I wanted to find the biaxial strain in the (001) plane at which the strain normal to the plane of CdSnSeS (Pm) reaches 0.75 %, within 0.10 %, using rev-vdW-DF2 calculations in VASP. Only the settings -3, -1.5, +1.5 and +3 % are open to me for calculations.

Starting point: −3 %, result 1.42 %.

The value so far is too high. Since a crystal that is stretched in a plane usually gets thinner across it, I moved to +1.5 %, which gave −0.77 %.

A straight line through the last two runs reaches the target at about −1.6 %. The nearest available setting is −1.5 %, which gave 0.72 %.

The result lies within the tolerance of the target, so no further runs are needed.